# The volume per atom of Cd3Hg2Te5 (R3m) and the biaxial strain in the (100) plane needed to reach a given value

We now ask at which biaxial strain in the (100) plane the volume per atom of Cd3Hg2Te5 (R3m) reaches 36.494 Å³, to within 0.090 Å³, and we answer this with calculations using MACE-MPA-0 in MACE. The calculations, however, can be carried out only at -2, -1, 0, +1 and +2 %, so any answer has to come from among these settings.

Our first run is made at 0 % and returns 36.898 Å³. So far the result is too high. Physics tells us that stretching a crystal usually gives it more volume, and following that hint we move to -1 %, where the value comes out at 36.457 Å³. This meets the target of 36.494 Å³ within the tolerance, which brings the search to an end. By interpolation between the runs, we can place the exact value of 36.494 Å³ at roughly -0.92 %.